Biaxial strain in the (001) plane and the mean nearest-neighbour distance of ZnTl2GeSe4 (I-42m)

This section asks one question. What biaxial strain in the (001) plane gives ZnTl2GeSe4 (I-42m) a mean nearest-neighbour distance of 2.608 Å, within 0.001 Å? Runs with PBEsol in GPAW settle it. The calculations can be done at -2, -1, 0, +1 and +2 % only.

The first run, at +1 %, gives 2.601 Å. This value is too low. With only one run, the direction is open. A second run at 0 % gives 2.604 Å.

By a linear estimate from the last two runs, the target lies near -1.3 %. The closest setting is -1 %. Its result is 2.608 Å. The value falls within the tolerance. The search took three runs in all.